This search finds the biaxial strain in the (001) plane that gives GaN (zinc blende) a minimum optical phonon frequency of 519.3 cm⁻¹, within 2.0 cm⁻¹. Each run is a PBEsol calculation in VASP. The accessible settings are limited to -2.4, -1.2, +1.2 and +2.4 %.

The search starts at -1.2 %, which gives 539.4 cm⁻¹. Above the target, and with one run the way to go is unclear. The run at -2.4 % gives 544.9 cm⁻¹.

A straight line through the two latest results meets the target near +3.2 %, so the next run uses +2.4 % and gives 506.9 cm⁻¹. Drawing a straight line through the last two points puts the target near +0.8 %. At +1.2 %, the nearest available setting, the value is 520.0 cm⁻¹. That result meets the target of 519.3 cm⁻¹ within the tolerance. The search stops after four runs.

All runs described above are listed below in the order they were made.

```
strain (%)  min. optical phonon at Γ (cm⁻¹)
-1.2                                  539.4
-2.4                                  544.9
2.4                                   506.9
1.2                                   520.0
```